This search looked for the biaxial strain in the (001) plane at which ZrTi2N3 (Immm) had a density of 6.23 g/cm³, within 0.01 g/cm³. All runs used r2SCAN in VASP 6.6.1. Runs were limited to -3, -2, -1 and 0 %, and the answer was sought among these settings only.

The first run, at 0 %, gave 6.06 g/cm³. The next setting followed from physics: stretching a crystal usually lowers its density. As the value was too low, we ran −1 %, which gave 6.14 g/cm³.

Drawing a straight line through the last two results gave about −2.1 % for the target. The run at −2 %, the nearest possible setting, gave 6.23 g/cm³. This was within the tolerance, and the search ended there.